Which of 15 crystals that contain arsenic has a band gap of 3.66 eV, to within 0.10 eV? We calculate the band gap with PBE in ABINIT, one candidate at a time. Earlier calculations give the following values of formation energy for the candidates.

| candidate | formation energy (eV/atom) |
|---|---|
| Al5As2N3 (I-4m2) | −0.722 |
| Al3BAs2P2 (Pmm2) | −0.303 |
| Y2AsPO8 (I-4m2) | −2.675 |
| TiInAs2 (P3m1) | −0.207 |
| Ca2AsF (P-3m1) | −1.839 |
| Ga2In4As3N3 (Cm) | 0.030 |
| GaB2Sb2As (P3m1) | 0.339 |
| Al2Ga4As3P3 (Cm) | −0.434 |
| Li2AsPSe4 (P1) | −0.544 |
| GaInBAs3 (P3m1) | 0.067 |
| Nb2SiAs (P6_3/mmc) | −0.474 |
| TiGaInAs3 (P3m1) | −0.233 |
| Mg3As2O8 (P2_1/c) | −2.001 |
| Al5As3P2 (R3m) | −0.540 |
| Al4AsP3 (R3m) | −0.593 |

To choose the next candidate, we use a trend seen in earlier results for crystals that contain arsenic: where the formation energy is higher, the band gap is mostly smaller.

Starting with Al5As2N3, we obtain 0.00 eV.

The result is below the target. We therefore try Y2AsPO8, with a lower formation energy of −2.675 eV/atom, and obtain 4.23 eV.

Since we are above the target, we choose a crystal with a higher formation energy. Mg3As2O8, at −2.001 eV/atom, gives 3.68 eV.

This is the crystal we were looking for, and the search ends here after three runs.